The question is at which pressure the minimum direct gap of Li3P (P6_3/mmc) reaches 2.028 eV, within 0.010 eV. Calculations with LDA in GPAW provide the answer. Before the calculations, the structures were relaxed with r2SCAN. Calculations are available only at 0, 3, 6, 9 and 12 GPa, so the search is confined to these settings.

The search begins at 0 GPa, where the value is 2.267 eV. With the first run placed at one end of the range of settings and its result too high, the remaining candidates all lay on one side, and the following run, at 3 GPa, gave 2.217 eV. A straight line through the last two results reaches the target at about 14.3 GPa. The nearest available setting is 12 GPa, which gives 2.026 eV. This lies within the tolerance, and the search ended there.

The following table gathers all of the runs described above, arranged in the order in which they were made.

```json
[
  {"pressure (GPa)": 0, "minimum direct gap (eV)": 2.267},
  {"pressure (GPa)": 3, "minimum direct gap (eV)": 2.217},
  {"pressure (GPa)": 12, "minimum direct gap (eV)": 2.026}
]
```